## Search for a target maximum zone-centre phonon frequency without LO shift among crystals of two elements

Calculations with PBE in VASP, made for one candidate at a time, are used to identify which of 9 crystals of two elements has a maximum zone-centre phonon frequency without LO shift of 125.4 cm⁻¹, within 20.0 cm⁻¹.

Known from earlier calculations, the volume per atom of the candidates is as follows.

```
candidate,structure,volume per atom (Å³)
HfO2,rutile,12.677
Rb2S,antifluorite,40.083
CaLi5,P6/mmm,24.349
AgRu3,P4/mmm,14.695
TaMo,CsCl type,16.841
ReO3,ReO3 type,13.659
TiGe,rock salt,17.523
Zn2Pt,antifluorite,17.794
CoSi,CsCl type,10.792
```

Among crystals of two elements, a larger volume per atom has mostly gone with a lower maximum zone-centre phonon frequency without LO shift in earlier results. The choice of candidate follows this.

The search starts with HfO2, whose maximum zone-centre phonon frequency without LO shift is found to be 777.5 cm⁻¹.

Too high a result leads to Rb2S, a candidate with a larger volume per atom (40.083 Å³). The calculation gives 134.8 cm⁻¹.

The result matches the target of 125.4 cm⁻¹ within the tolerance, so this is the crystal that was looked for.